Which of these 10 point defects in crystals that contain germanium has a substitution energy of 2.262 eV, within 0.090 eV? We'll check them one by one, using HSE06 in the unnamed plane-wave code.

Here is what earlier calculations give for the change in volume per atom of each candidate.

```
candidate	crystal structure	defect	change in volume (%)
GeO2	P3_121	Ni-doped, cell of 27 atoms	0.41
Ag2HgGeTe3S	Cm	Se-doped, cell of 32 atoms	0.49
SiGe4SnN8	I-4	In-doped, cell of 28 atoms	3.14
HfCo4Ge6	I-42m	Zn-doped, cell of 33 atoms	-0.29
CdCu2GeS4	Pmn2_1	Br-doped, cell of 32 atoms	2.40
CaAu2Ge2	I4/mmm	Al-doped, cell of 25 atoms	-0.10
Ti4Co7Ge6	Im-3m	Ga-doped, cell of 34 atoms	0.02
Zn2GeSnAs4	I-4	Si-doped, cell of 40 atoms	-1.65
BeCdGe2P4	I-4	Cu-doped, cell of 40 atoms	-1.91
GeS2	I-42d	In-doped, cell of 48 atoms	0.76
```

Earlier results for point defects in crystals that contain germanium show a pattern. Those with a larger change in volume per atom mostly have a higher substitution energy. We use that to pick the next candidate.

Start with Zn-doped HfCo4Ge6. It comes out at -0.113 eV. That's below the target. We go for a larger change in volume per atom: In-doped GeS2, with 0.76 %. Result: 1.260 eV. Too low. So next we want a larger change in volume per atom. That's Br-doped CdCu2GeS4, at 2.40 %. It gives 1.173 eV. The rule of thumb didn't hold for Br-doped CdCu2GeS4. Its result is further from the target. The change in volume per atom alone doesn't decide it. We carry on. To bring the value up, In-doped SiGe4SnN8 is next, as its change in volume per atom is larger (3.14 %). The result is 2.261 eV. Good. This is the crystal we wanted.